This entry tracks a search over biaxial strain in the (100) plane for ZnCdSeS (Pmm2). The target is a minimum direct gap of 0.65 eV within 0.01 eV, and each run uses PBEsol in VASP 6.6.1. Available settings for the runs: 0, +0.75, +1.5 and +2.25 %, and no others.

First run at 0 %: 0.90 eV. With the starting run at the edge of the range and its value too high, all remaining candidates lie on one side. Result for +0.75 %: 0.82 eV. A straight line through the last two runs reaches the target near +2.34 %. The nearest available setting is +2.25 %, which gives 0.65 eV. That is within tolerance, so the search stops here.

For reference, here are the runs above in the sequence they were carried out.

| strain (%) | minimum direct gap (eV) |
|---|---|
| 0 | 0.90 |
| 0.75 | 0.82 |
| 2.25 | 0.65 |